### Which biaxial strain in the (0001) plane gives LaScFeBiO6 (R3) the wanted volume per atom

We search for the biaxial strain in the (0001) plane that brings the volume per atom of LaScFeBiO6 (R3) to 13.23 Å³, allowing 0.02 Å³, using SevenNet-l3i5+D3(BJ) in SevenNet 0.13.0. We can run the calculation at 0, +0.8, +1.6 and +2.4 %, but not at any other setting.

At 0 %, the first result is 12.89 Å³. So far the result is too low. It is known that stretching a crystal usually gives it more volume. This points to +0.8 % as the next setting, which yields 13.01 Å³.

Drawing a straight line through the last two points gives about +2.27 %. The nearest setting we can use, +2.4 %, yields 13.22 Å³. That meets the target of 13.23 Å³ within the tolerance. The search ends after three runs.